### The mean nearest-neighbour distance of crystals that contain tellurium and the search for a target value

Here, 11 crystals that contain tellurium are candidates. One of them should have a mean nearest-neighbour distance of 2.76 Å, within 0.03 Å. The candidates are calculated one by one with PBE, using Quantum ESPRESSO.

The candidates are listed below, with their known mean atomic mass.

| candidate | structure | mean atomic mass (u) |
|---|---|---|
| Pb5Te3Se2 | R3m | 157.67 |
| AgSbTeSe | P3m1 | 109.05 |
| Pb2TeS | P4/mmm | 143.51 |
| Be3HgTe4 | P-43m | 92.25 |
| Sc2BeP2Te | P-6m2 | 48.08 |
| Mg4PTe2Br | Pmm2 | 57.91 |
| TeO3 | R-3c | 43.90 |
| NiTe2 | CdI2 type | 104.63 |
| Mg3Te2Se | P3m1 | 67.85 |
| CuSbTeSe | P3m1 | 97.97 |
| GeTe | Pnma | 100.11 |

Earlier results for crystals that contain tellurium show that those with a higher mean atomic mass mostly have a larger mean nearest-neighbour distance. This is used to guide the choice. The first candidate is Sc2BeP2Te. Its mean nearest-neighbour distance comes out as 2.37 Å. Too low a value is found. Next comes CuSbTeSe, whose mean atomic mass is higher, at 97.97 u. The result is 2.64 Å. From a straight line through the last two results, about 120.14 u is expected for the mean atomic mass. AgSbTeSe is nearest among those left, with 109.05 u. It gives 2.95 Å. A straight line through the last two results puts the target at a mean atomic mass of about 102.26 u. Of the crystals left, GeTe comes nearest, with 100.11 u. It gives 2.89 Å. Among the untried candidates, none has a mean atomic mass between 97.97 u and 100.11 u. This interval is where the wanted crystal is expected, given the results so far and the search rule. The search is therefore ended without a hit. The closest value was 2.64 Å, for CuSbTeSe.